# Searching over the biaxial strain in the (110) plane to reach a target Fermi velocity for W (bcc)

In this example we wanted to know at which biaxial strain in the (110) plane the Fermi velocity of W (bcc) reached 8.132 ×10⁵ m/s, within 0.010 ×10⁵ m/s. We answered this with PW91 calculations in VASP 6.6.1. We could only run calculations at -0.75, 0, +0.75 and +1.5 %, so we limited the search to these settings.

At +1.5 %, the first calculation gave 7.840 ×10⁵ m/s. We had started at one end of the range, and the result there was already too low. Because no setting lay further out on that side, the search could only continue in the other direction. The next run used +0.75 % and returned 7.930 ×10⁵ m/s. A straight line through the last two runs reached the target at about -0.93 %. The nearest setting available was -0.75 %, which gave 8.127 ×10⁵ m/s. This met the target of 8.132 ×10⁵ m/s within the tolerance, so we stopped.

To review the procedure, the table below shows every run in the order in which it was performed.

| strain (%) | mean Fermi velocity (×10⁵ m/s) |
|---|---|
| 1.5 | 7.840 |
| 0.75 | 7.930 |
| -0.75 | 8.127 |